The question to be answered is at which pressure the density of HgCdTe2 (P-4m2) reaches 7.078 g/cm³, within 0.030 g/cm³. It is answered by calculations with PBEsol in SIESTA. It is assumed that runs are possible at 0, 1, 2, 3 and 4 GPa and at no other settings.

At 0 GPa, the calculation yields 6.813 g/cm³.

The next setting is fixed by the observation that pressure raises the density. As the present value is too low, the run is made at 2 GPa. It gives 7.091 g/cm³.

Since this lies within the tolerance, no further run is needed.